This brief looks for the pressure at which TiO2 (C2/m) has a minimum direct gap of 2.99 eV, to within 0.01 eV. The calculations use PBE and are run with VASP 6.6.1. For reference, the available settings are 0, 2, 4 and 6 GPa, and no others.

Starting at 0 GPa, the calculation gives 2.90 eV.

Since the first run already used the outermost setting and fell short, only one side of the range is left to try. With 4 GPa, the value comes out at 2.97 eV.

A linear estimate from the last two runs puts the target near 5.1 GPa. The closest setting that can be used is 6 GPa, and it gives 3.00 eV.

That is close enough to the target of 2.99 eV, and the search stops here.